## Search among films that contain gallium for a set minimum direct gap

The search covers 12 films that contain gallium, and ends when a candidate with a minimum direct gap of 0.971 eV, within 0.080 eV, is found. Each PBEsol calculation is done in VASP.

The mean nearest-neighbour distance of each candidate, known from earlier calculations, is listed below.

```
candidate,crystal structure,film,mean nearest-neighbour distance (Å)
Al2Ga3Sb5(11-20),R3m,8.7 Å,2.65
Ga2BiSb(110),–,"9 Å, Bi at the surface",2.65
Li2Ga2SeS3(11-20),–,"8 Å, Se at the surface",2.26
Ga2InSb3(100),Imm2,8.8 Å,2.67
GaIn4P5(100),Imm2,6.1 Å,2.46
Ga2O3(0001),R-3c,13.4 Å,1.89
Al2GaInP4(11-20),P3m1,7.8 Å,2.35
GaIn3P4(010),Cm,4.1 Å,2.39
MgAlGaO4(11-20),R3m,4.7 Å,1.83
GaAlSb2(11-20),R3m,8.7 Å,2.65
GaIn2Sb3(100),I-4m2,4.5 Å,2.71
ScAl2GaO6(10-10),P-3m1,5.4 Å,1.85
```

For films that contain gallium, previous results suggest that the minimum direct gap is mostly smaller when the mean nearest-neighbour distance is larger, and the candidates are chosen with this in mind.

The first calculation, for Li2Ga2SeS3(11-20), gives a minimum direct gap of 1.935 eV. As the result is too high, the search moves to a larger mean nearest-neighbour distance, choosing Al2Ga3Sb5(11-20) (2.65 Å). This gives 0.984 eV. With this result the crystal sought has been found, and the search ends.